We search 15 crystals of four elements for one with a minimum direct gap of 2.392 eV, within 0.090 eV. Each candidate is calculated in turn with PBEsol+U in VASP.

For each candidate the volume per atom is already known from earlier calculations:

```
candidate   structure  volume per atom (Å³)
Ba2TiSnO6        Amm2                  13.5
HfSi2GeO8        Immm                   9.4
BeCd3Se2S2       P3m1                  23.7
Ba2TiSnO6      P4/mmm                  13.6
Sr2ZrTiO6      P4/mmm                  13.1
MgZnRh4O8       F-43m                  10.9
Cd2HgSeS2        Imm2                  26.2
BaSrMg4Sb4       P2/m                  30.8
Mg3Zn3SeS5       P3m1                  21.1
Ba3MgP2O       P4/mmm                  31.3
Zn2SiSnO6          R3                   9.7
Mg4CdSe4S        Imm2                  25.8
Zn4CdSe4S        Imm2                  22.2
Ba2TiPbO6       Fm-3m                  14.3
HfTiN2O          I4mm                  15.9
```

Earlier work on crystals of four elements shows that their minimum direct gaps mostly fall as their volumes per atom grow, so the volume per atom of a candidate is a fair guide to its minimum direct gap.

The search begins with Ba2TiPbO6. Its calculated minimum direct gap is 1.512 eV. The result is below the target. Next is HfSi2GeO8, with a smaller volume per atom of 9.4 Å³, which gives 2.329 eV. This crystal is the one we were looking for.